The question here is at which biaxial strain in the (010) plane the density of W3MoSe8 (Imm2) reaches 9.507 g/cm³, within 0.030 g/cm³. It is answered with PET-OMat-S+D3(BJ) calculations in UPET. Calculations for this entry are available only at -4.5, -3, -1.5 and 0 %.

The search begins at 0 %, where the result is 8.877 g/cm³. Given that stretching a crystal usually lowers its density, a result that is too low calls for a move toward -3 %. The run there gives 9.274 g/cm³. By a linear estimate from the last two runs, the target should lie near -4.8 %. Using the closest available setting, -4.5 %, gives 9.488 g/cm³. This result lies within the tolerance, and the search ends.